Calculations with MACE-MPA-0 in MACE were used to establish at which biaxial strain in the (001) plane the volume per atom of AlGa3InSb5 (Imm2) comes to 30.598 Å³, with a tolerance of 0.070 Å³. Runs can be carried out at -2.4, -1.2, 0, +1.2 and +2.4 % and at no other settings.

Starting at 0 % gave 30.981 Å³. As the result is too high and stretching a crystal usually gives it more volume, the search was moved accordingly. With -2.4 %, 30.291 Å³ was obtained. A linear estimate from the last two results places the target near -1.3 %. The closest available setting is -1.2 %, which gave 30.643 Å³. This lies within the tolerance, and the search was completed.